## Finding the biaxial strain in the (0001) plane at which ScInN2 (R-3m) reaches a target strain normal to the plane

This search varies the biaxial strain in the (0001) plane for ScInN2 (R-3m) until its strain normal to the plane comes within 0.100 % of −1.346 %. Each run uses WC in SIESTA. Runs are possible only at -2.4, -1.2, +1.2 and +2.4 %.

At −2.4 %, the first result is 1.360 %.

Because a crystal that is stretched in a plane usually gets thinner across it, a value that is too high calls for a step toward −1.2 %. That run yields 0.638 %.

By a straight line through the two latest runs, the target falls at about +2.1 %. The closest setting, +2.4 %, yields −1.341 %.

With this result inside the tolerance, the search ends. It takes three runs in all.